**Picking a crystal by minimum direct gap from among crystals of three elements**

Which of these 13 crystals of three elements has a minimum direct gap of 1.452 eV? We accept anything within 0.200 eV and check candidates one by one with G0W0@PBE calculations in ABINIT. The crystal structures were relaxed beforehand with PBEsol, and these calculations start from those structures. The mean atomic mass is known for each crystal on the list:

```
candidate                  mean atomic mass (u)
KNa2As (Heusler)                          40.00
Al2AsP (P-4m2)                            39.96
Al3As2P (P3m1)                            43.63
TiCoAs (half-Heusler)                     60.57
Ca3SeS2 (P-6m2)                           43.89
CaClF (P4/nmm)                            31.51
NbInO4 (P-4m2)                            45.29
BaHfS3 (P4mm)                             82.40
ZrHfS4 (Cmmm)                             66.33
ScTaO4 (Cmmm)                             48.32
K2PtC2 (P-3m1)                            59.46
CaZrO3 (cubic perovskite)                 35.86
GaInP2 (P3m1)                             61.62
```

Earlier results for crystals of three elements show that those with a higher mean atomic mass mostly have a smaller minimum direct gap, and we use this to guide the choice.

The first candidate is ScTaO4, which gives 4.121 eV. The result exceeds the target, so a higher mean atomic mass is needed. ZrHfS4 has 66.33 u and gives 1.073 eV. A straight line through the two latest results crosses the target at a mean atomic mass of about 64.09 u. So we pick GaInP2, with 61.62 u, and get 1.266 eV. That settles it: this is the crystal we were looking for, found after three runs.